# Searching crystals that contain tin for a chosen band gap

Which of 13 crystals that contain tin has a band gap of 2.95 eV, within 0.10 eV? We calculate the band gap with HSE06@PBE in GPAW 26.7.0, one candidate at a time. Before these calculations, the structures had been relaxed with another method, PBEsol.

Here are the candidates with their mean atomic mass, which is known in advance.

```
candidate,structure,mean atomic mass (u)
SnO2,P3_221,50
ZrSnS4,I-4,56
Zr2GeSnO8,Cmm2,42
Zn2Sn3O8,P6_3mc,47
Si3Ge2SnN8,C2/m,33
SnSiO4,Pc,35
Si6Ge7Sn,C2,57
Ba6SiSnO10,I-42m,63
ZrSnPb2O6,I4/m,72
Ga2SnO4,Ama2,46
BaSnC2S2N2Cl2,Pm,44
Cs2SnI4BrCl,I4mm,112
SnSeS,P1,77
```

We can narrow the search with a trend seen in earlier results for crystals that contain tin: those with a higher mean atomic mass mostly have a smaller band gap. First, we calculate SnSiO4. The result is 4.96 eV. Too high. The next choice is SnSeS, with a higher mean atomic mass of 77 u, and it yields 2.22 eV. From a linear estimate, a mean atomic mass of about 66 u should hit the target. Of the remaining crystals, Ba6SiSnO10 is closest at 63 u, and its result is 3.47 eV. Drawing a straight line through the previous two points, the target should be near a mean atomic mass of 69 u. The nearest remaining candidate is ZrSnPb2O6, at 72 u, which gives 3.36 eV. The search ends without finding the crystal. As the rule guiding the search and the results so far suggest, its mean atomic mass should be between 72 u and 77 u. No candidate that has not yet been tried lies in this interval. Of the crystals computed, ZrSnPb2O6 gave the closest value, 3.36 eV.